At which share of Zn replaced by Mg does the lattice parameter a of Zn2HgSe3 (Imm2) reach 4.2050 Å, within 0.0080 Å? We answer this with MACE-MPA-0 calculations in MACE. Keep in mind that runs can be done at 0, 25, 50, 75 and 100 % and nowhere in between.

A first run at 75 % gives 4.2898 Å.

The value is too high. With only one run we cannot yet tell which direction lowers it, so a second run follows at 50 %: 4.2418 Å.

A straight line through the last two runs reaches the target at about 31 %. The nearest available setting is 25 %, which gives 4.2073 Å.

This is within the tolerance, so the search stops here.